We wish to identify which of 8 crystals with the cubic perovskite structure comes within 10.00 K of a Debye temperature of 657.56 K. Each candidate is calculated separately in SIESTA with revPBE. The table below lists the mean nearest-neighbour distance of each candidate, as known from earlier calculations.

| candidate | mean nearest-neighbour distance (Å) |
|---|---|
| SnSiO3 | 2.0238 |
| BaTaO3 | 2.2425 |
| LaScO3 | 2.2189 |
| BaZrO3 | 2.3018 |
| GeSiO3 | 1.9675 |
| SiPbO3 | 2.0455 |
| ScInO3 | 2.2134 |
| CaSiO3 | 1.9696 |

It helps to know a trend seen in earlier results for crystals with the cubic perovskite structure: a larger mean nearest-neighbour distance usually comes with a lower Debye temperature. We rely on this trend when picking candidates.

Our starting candidate is BaZrO3, whose Debye temperature is found to be 514.82 K. We are below the target, so we look for a smaller mean nearest-neighbour distance. The choice falls on ScInO3, with 2.2134 Å, which gives 398.24 K. This is a step in the wrong direction, although the rule of thumb suggested otherwise. The mean nearest-neighbour distance is clearly not all that counts, as the case of ScInO3 shows. Since the value is too low, the next candidate should have a smaller mean nearest-neighbour distance. We take SnSiO3 (2.0238 Å) and find 663.98 K. This crystal therefore meets the target of 657.56 K, and the search is complete. It took three runs.